This section searches 9 films that contain oxygen for one with an ionisation energy of 5.84 eV. A deviation of 0.20 eV is allowed. Each candidate is calculated separately with LDA in Quantum ESPRESSO 7.5. The structures used here come from an earlier relaxation with PBE.

The table below lists the band gap of each candidate. These values come from earlier calculations.

```
candidate      crystal structure                     film  band gap (eV)
SiO2(110)                    I-4                   12.5 Å          3.610
LaYO3(11-20)                P3m1                    7.6 Å          2.892
Ta2O5(010)                     –   13 Å, O at the surface          0.879
GaPO4(100)                   I-4                   10.0 Å          3.011
MgO(110)               rock salt                    7.5 Å          1.873
HfO2(010)                 P2_1/c                   10.4 Å          1.879
TaAlO4(110)                 C2/m                   10.9 Å          3.692
Ga2O3(0001)                 R-3c                    4.5 Å          2.195
Zr5Se2O8(001)                  –  14 Å, Se at the surface          1.602
```

Among films that contain oxygen, a larger band gap mostly goes with a higher ionisation energy. This is known from earlier results. It helps us choose the next candidate.

The first candidate is Zr5Se2O8(001). Its ionisation energy comes out as 6.44 eV. This result is too high. So the next candidate should have a smaller band gap. I chose Ta2O5(010), with a band gap of 0.879 eV. It gives 5.97 eV. The target of 5.84 eV is met within the tolerance. The search over crystals took two runs.